# Crystals that contain molybdenum with a specified shear modulus

Problem: which of 12 crystals that contain molybdenum has a shear modulus of 189.86 GPa within 5.00 GPa? The shear modulus is calculated one candidate at a time with PET-OMat-S in UPET. For each candidate, the formation energy is available from earlier calculations. The values are these:

```
candidate	structure	formation energy (eV/atom)
HfWMo2N4	P2/m	-0.67
Mo3Ge	Pm-3n	-0.16
NbCrMo	Imma	0.04
TiMo3N4	Pm-3m	-0.53
ZrCrMo4N6	P3m1	-0.61
CoNiCuMo	I-4m2	0.12
W5Mo2	C2/m	-0.01
Co2NiMo3	Cmmm	0.02
VMo3N2	C2/m	-0.45
MoSiN2	P3m1	-0.62
MoTe2	Pa-3	0.13
W3MoN4	P-6m2	-0.26
```

Earlier results for crystals that contain molybdenum show that those with a higher formation energy mostly have a lower shear modulus. This guides the choice of the next candidate.

The first candidate is VMo3N2, with a shear modulus of 122.11 GPa. Since the value lies below the target, HfWMo2N4 is chosen for its lower formation energy of −0.67 eV/atom. It yields 191.90 GPa. With this result the crystal matches the target of 189.86 GPa within the tolerance, and the search stops.